# Progress on finding a wanted transverse speed of sound among crystals that contain aluminium

Which of 11 crystals that contain aluminium has a transverse speed of sound of 4.0 km/s, within 0.1 km/s? We calculate the transverse speed of sound one candidate at a time with MACE-MPA-0 in MACE. We already know the mean atomic mass of all candidates, as the following table shows.

| candidate | structure | mean atomic mass (u) |
|---|---|---|
| AlCu | NiAs type | 45.3 |
| Ba10Al10InPb | Pmm2 | 89.3 |
| Al2In4B2Sb3As5 | Amm2 | 79.7 |
| Al2Fe6C | P4/mmm | 44.6 |
| Al2NiRu | P4/mmm | 53.4 |
| AlGaBN3 | C222_1 | 24.9 |
| Y2AlInN4 | P-4m2 | 47.0 |
| Al3Rh | Cu3Au type | 46.0 |
| Ti2MnAl2FeNi2 | P-4m2 | 47.2 |
| TiAlCoRh | P4mm | 59.2 |
| Sc3AlO6 | Cm | 25.8 |

The choice follows a trend from earlier results for crystals that contain aluminium: where the mean atomic mass is higher, the transverse speed of sound is mostly lower.

We start with AlGaBN3, which gives 5.3 km/s.

The result is too high, so we move to a crystal with a higher mean atomic mass: Al2NiRu, with 53.4 u. It gives 4.0 km/s.

This is the crystal in question, and the search ends after two runs.